# Searching crystals of three elements for a given formation energy

Task: among 11 crystals of three elements, identify one whose formation energy is -0.440 eV/atom to within 0.070 eV/atom. The formation energy is obtained with PBE calculations in CP2K, one crystal at a time.

For reference, earlier calculations provide the volume per atom of every candidate:

| candidate | structure | volume per atom (Å³) |
|---|---|---|
| ZrHf4N5 | I4/mmm | 11.7 |
| LiAgH2 | Pmn2_1 | 10.7 |
| Ca2CuO3 | Immm | 13.0 |
| LiZnSb | P4/nmm | 21.3 |
| GeSnO3 | cubic perovskite | 13.4 |
| ZnGeO3 | C2/m | 11.8 |
| Al2InAs3 | P3m1 | 25.6 |
| Ti2SiGe3 | Pc | 15.8 |
| SiSn3O8 | R-3 | 10.6 |
| Al2B3Sb5 | C2 | 22.8 |
| ZrCoSi2 | P4/mmm | 14.4 |

In earlier results for crystals of three elements, the volume per atom and formation energy mostly rise together, a larger volume per atom going with a higher formation energy. This shapes the choice.

First, Ca2CuO3: -2.172 eV/atom.

Below target, so the next candidate has a larger volume per atom. This is Al2InAs3, at 25.6 Å³, giving -0.396 eV/atom.

The result agrees with the target of -0.440 eV/atom within the tolerance, so this is the crystal sought.